**Adjusting biaxial strain in the (100) plane to obtain a given density for Fe2BiSbO6 (Cm)**

I want to find the biaxial strain in the (100) plane at which Fe2BiSbO6 (Cm) has a density of 6.179 g/cm³, within 0.020 g/cm³. For this, I run SevenNet-0 calculations in SevenNet. The set of settings I can compute is fixed to -2, -1, 0, +1 and +2 %, and no other setting can be checked.

Run 1 is at 0 %. It gives 6.294 g/cm³. The last run left the value too high. Given that stretching a crystal usually lowers its density, the next setting should be +2 %. With it I get 6.080 g/cm³. I estimate the target at about +1.1 % with a straight line through the previous two runs. Running at +1 %, the nearest setting, I obtain 6.186 g/cm³. With this the target is met, and I close the search after three runs.